## Finding the biaxial strain in the (010) plane that gives W3MoSi8 (Cmmm) a chosen density

The aim here is a density of 8.830 g/cm³ for W3MoSi8 (Cmmm), to within 0.030 g/cm³, by adjusting the biaxial strain in the (010) plane. Each trial is a calculation with r2SCAN in VASP. The calculations can only be carried out at a fixed set of settings, namely 0, +1.2, +2.4 and +3.6 %.

Starting at 0 %, the calculation returns 8.993 g/cm³.

It is known that stretching a crystal usually lowers its density. Because the result obtained so far is too high, the next run uses +1.2 %, and it yields 8.815 g/cm³.

This is close enough to the target of 8.830 g/cm³, so the search stops after two runs.

If we interpolate between the runs, the setting for exactly 8.830 g/cm³ comes out at about +1.10 %.